The question is which of 14 crystals of space group P6_3mc that contain carbon has an elastic constant C44 of 103.01 GPa, within 4.00 GPa. I calculated the elastic constant C44 one candidate at a time with MACE-MPA-0 in MACE 0.3.16. I collected the mean nearest-neighbour distance of the candidates from earlier calculations in this table:

```json
[
  {"candidate": "ZrSiC2", "mean nearest-neighbour distance (Å)": 1.970},
  {"candidate": "TiMoSiC", "mean nearest-neighbour distance (Å)": 2.220},
  {"candidate": "VGaC2", "mean nearest-neighbour distance (Å)": 1.919},
  {"candidate": "TiAlWC", "mean nearest-neighbour distance (Å)": 2.261},
  {"candidate": "SnC", "mean nearest-neighbour distance (Å)": 2.187},
  {"candidate": "NbAlWC", "mean nearest-neighbour distance (Å)": 2.295},
  {"candidate": "MoC", "mean nearest-neighbour distance (Å)": 2.016},
  {"candidate": "HfSiC2", "mean nearest-neighbour distance (Å)": 1.989},
  {"candidate": "MoSiC2", "mean nearest-neighbour distance (Å)": 1.925},
  {"candidate": "CrAlWC", "mean nearest-neighbour distance (Å)": 2.182},
  {"candidate": "ZrAlWC", "mean nearest-neighbour distance (Å)": 2.323},
  {"candidate": "CrAlMoC", "mean nearest-neighbour distance (Å)": 2.173},
  {"candidate": "NbCrAlC", "mean nearest-neighbour distance (Å)": 2.202},
  {"candidate": "AlInCO", "mean nearest-neighbour distance (Å)": 2.008}
]
```

I chose the next candidate using a trend from earlier results: for crystals of space group P6_3mc that contain carbon, a larger mean nearest-neighbour distance mostly means a higher elastic constant C44.

For TiMoSiC, my first candidate, the elastic constant C44 is 108.23 GPa. Since the value is too high, the next choice is NbCrAlC, whose mean nearest-neighbour distance is smaller at 2.202 Å. The result is 113.41 GPa. That result for NbCrAlC goes against the trend, so the mean nearest-neighbour distance alone doesn't decide it. I continued from this point. With the value too high, the next candidate is CrAlWC, with a smaller mean nearest-neighbour distance (2.182 Å). It yields 116.22 GPa. That result for CrAlWC goes against the trend, so the mean nearest-neighbour distance alone doesn't decide it. I continued from this point. Since the value is too high, the next choice is MoC, whose mean nearest-neighbour distance is smaller at 2.016 Å. The result is 39.85 GPa. The straight line through the last two points hits the target around a mean nearest-neighbour distance of 2.153 Å. CrAlMoC is closest among the rest, with 2.173 Å, and gives 104.29 GPa. This crystal is the one I was searching for.